The task is to find, among 12 crystals that contain zinc, the one with a band gap of 1.25 eV within 0.09 eV. Calculations with PBE+D3 in VASP treat the candidates one by one.

Earlier calculations give the mean nearest-neighbour distance of each candidate, as the following table lists.

| candidate | structure | mean nearest-neighbour distance (Å) |
|---|---|---|
| ZnSe | NiAs type | 2.6667 |
| Zn2AgAu | Heusler | 2.7340 |
| Cu2ZnSnS4 | I-4 | 2.3190 |
| Zn2SeS | P3m1 | 2.3632 |
| ZnSe | rock salt | 2.6569 |
| ZnS | wurtzite | 2.3306 |
| ZnS | P6_3mc | 2.3304 |
| ZnAu | CsCl type | 2.7414 |
| Mg3ZnSe4 | Cmmm | 2.6928 |
| Zn4Te2SeS | Pmm2 | 2.4591 |
| Zn2CuAu | Heusler | 2.6465 |
| Zn3CdTe4 | Amm2 | 2.6673 |

The search relies on a trend from earlier results for crystals that contain zinc: where the mean nearest-neighbour distance is larger, the band gap is mostly smaller.

The search starts with Mg3ZnSe4, whose band gap comes out at 0.41 eV. The value is too low, so Zn4Te2SeS, with a smaller mean nearest-neighbour distance of 2.4591 Å, comes next and gives 0.96 eV. A linear estimate from the last two results places the target near a mean nearest-neighbour distance of 2.3359 Å. The closest candidate left is ZnS (wurtzite), at 2.3306 Å, which yields 2.23 eV. Too high. A candidate with a larger mean nearest-neighbour distance follows, namely Zn2SeS at 2.3632 Å, and yields 1.52 eV. The search ends without a match. The results so far and the rule that guides the search place the wanted crystal at a mean nearest-neighbour distance between 2.3632 Å and 2.4591 Å, but no untried candidate falls in that range. The closest result belongs to Zn2SeS, at 1.52 eV.